## Selection by Young's modulus from crystals that contain gallium

This entry searches 9 crystals that contain gallium for a Young's modulus of 47.72 GPa within 0.30 GPa, calculating one candidate at a time by PBE+D3(BJ) in the unnamed code. I list the mean nearest-neighbour distance of each candidate as found in earlier calculations.

| candidate | mean nearest-neighbour distance (Å) |
|---|---|
| Ga4Te2SeS (P3m1) | 2.4945 |
| Ga4Se3S (P3m1) | 2.4353 |
| GaIn3SeS3 (Pm) | 2.4846 |
| Ga2In2Te3S (R3m) | 2.6516 |
| YGaN2 (P-4m2) | 2.0738 |
| GaIn3Se4 (Pm) | 2.5856 |
| Ga2In2TeSe3 (Cm) | 2.5562 |
| Al2GaIn3Se6 (Cm) | 2.5641 |
| AlGa2Tl3TeSe5 (Cm) | 2.5271 |

Earlier results for crystals that contain gallium show that those with a larger mean nearest-neighbour distance mostly have a lower Young's modulus, and I use this to guide the choice.

Beginning with AlGa2Tl3TeSe5, I get 37.94 GPa. That is too low, so I turn to a crystal with a smaller mean nearest-neighbour distance: Ga4Se3S, whose mean nearest-neighbour distance is 2.4353 Å. It gives 48.13 GPa. From the last two results, a straight line points to a mean nearest-neighbour distance of about 2.4390 Å. I take GaIn3SeS3, whose mean nearest-neighbour distance of 2.4846 Å is the closest remaining, and get 42.47 GPa. The search ends without a match. From the results so far and the rule that guided the search, the wanted crystal should have a mean nearest-neighbour distance between 2.4353 Å and 2.4846 Å, but none of the untried candidates falls in that range. The closest result was that of Ga4Se3S, at 48.13 GPa.